The question here is which of 12 crystals that contain cadmium has a maximum atomic spin moment of 0.8 μB, within 0.2 μB. The maximum atomic spin moment is calculated one candidate at a time with PBE in the unnamed code.

The table below gives the mean nearest-neighbour distance of the candidates, as obtained in earlier calculations.

| candidate | mean nearest-neighbour distance (Å) |
|---|---|
| CdCu2SnO4 (P-3m1) | 1.920 |
| Cr2CdS4 (spinel) | 2.437 |
| MnCrCd2Pt2 (R3m) | 2.709 |
| CaCdCoAs2 (I-4m2) | 2.740 |
| Pr3CdC (Pm-3m) | 2.734 |
| HfCdCu2O4 (P-3m1) | 1.907 |
| CdCu3O4 (P3m1) | 1.985 |
| ZnCdCu2F8 (I422) | 1.986 |
| MnCdCu4Sn2S8 (Amm2) | 2.361 |
| CdFe3O4 (Fmmm) | 1.962 |
| ZnCdCo2O4 (Cm) | 2.002 |
| Cd2Co3Cu3N2 (P-4m2) | 2.099 |

Since earlier results for crystals that contain cadmium show that a larger mean nearest-neighbour distance mostly goes with a larger maximum atomic spin moment, the mean nearest-neighbour distance serves as a guide in this search.

The search begins with HfCdCu2O4. Its calculated maximum atomic spin moment is 0.0 μB. The result lies below the target. We therefore move to a larger mean nearest-neighbour distance and calculate Cd2Co3Cu3N2 (2.099 Å), which yields 0.9 μB. Since this is within the tolerance of the target, no further crystals need to be examined.